Volume per atom as a selection criterion for crystals of four elements

Among 10 crystals of four elements, the one with a volume per atom of 22.5 Å³, within 0.7 Å³, is sought. The volume per atom is calculated with PET-MAD-S 1.6+D3(BJ) in UPET 0.3.1 for one candidate at a time. The candidates are listed below together with their mean atomic mass, which is known beforehand.

| candidate | mean atomic mass (u) |
|---|---|
| Ga3SbAsP (Cm) | 72.80 |
| LiMoBiO6 (Imma) | 45.32 |
| LaBe2N2Cl (P-6m2) | 36.73 |
| MgZn4Se2S3 (R3m) | 53.99 |
| Sc2Al2InN5 (C2/m) | 32.87 |
| Al2InP2N (P3m1) | 40.79 |
| Zn2GeSe2S2 (Fmm2) | 60.78 |
| Mg2CdHg3Te6 (C2) | 127.37 |
| In8Te3Se3S2 (P3m1) | 100.15 |
| Li2AgPSe4 (I-42m) | 58.58 |

Among crystals of four elements, earlier results show that the volume per atom is mostly larger where the mean atomic mass is higher. The candidates are chosen with this in mind. The calculation of In8Te3Se3S2 is carried out first and gives 30.8 Å³. The last result exceeds the target. A candidate with a lower mean atomic mass is therefore calculated: Zn2GeSe2S2 (60.78 u), which yields 22.4 Å³. The target is thereby met within the tolerance, and this crystal is taken as the one looked for.